For AlCo2CuO4 (C2/m), the biaxial strain in the (001) plane is sought at which the volume per atom equals 10.45 Å³ to within 0.02 Å³. The volume per atom is calculated with PBE using SIESTA. No settings other than -1.5, -0.75, 0, +0.75 and +1.5 % could be computed in this series.

The initial run at 0 % returned 10.30 Å³. It is known that stretching a crystal usually gives it more volume. As the present value is too low, the search moved to +0.75 %, which gave 10.37 Å³.

The last two results, joined by a straight line, indicate roughly +1.61 %. At +1.5 %, the closest setting, the result was 10.45 Å³. The target is thus met within the tolerance, and the search concludes.